Effective electron mass among crystals that contain indium

The question: which of 12 crystals that contain indium has an effective electron mass of 0.453 mₑ, within 0.020 mₑ? The effective electron mass is calculated with PBEsol in FLEUR, for one candidate at a time. The calculations used structures already relaxed with a different method, r2SCAN. Each candidate's minimum direct gap is already known from earlier work. Here they are.

| candidate | structure | minimum direct gap (eV) |
|---|---|---|
| Zn2AlInO5 | P6_3/mmc | 1.600 |
| LiInS2 | I4_1/amd | 1.542 |
| ScIn2N3 | Immm | 1.226 |
| Sc2Al3InN6 | P-3m1 | 1.862 |
| Sc6AlInN8 | C2/m | 0.537 |
| InF3 | R-3c | 4.192 |
| InAlSb2 | P3m1 | 0.304 |
| LiInO2 | I4_1/amd | 2.524 |
| Ga3In2P5 | R3m | 0.742 |
| AlInAsP | P3m1 | 0.748 |
| AlInO3 | I4/mcm | 0.863 |
| Sc4InN5 | Immm | 0.760 |

For crystals that contain indium, earlier results link minimum direct gap and effective electron mass. Where the minimum direct gap is larger, the effective electron mass is mostly larger too. That steers the search.

First up is Sc4InN5, with a result of 0.301 mₑ.

The value falls short. We choose Sc2Al3InN6 next, since its minimum direct gap, 1.862 eV, is larger. It gives 0.461 mₑ.

The search ends here. This crystal is the one.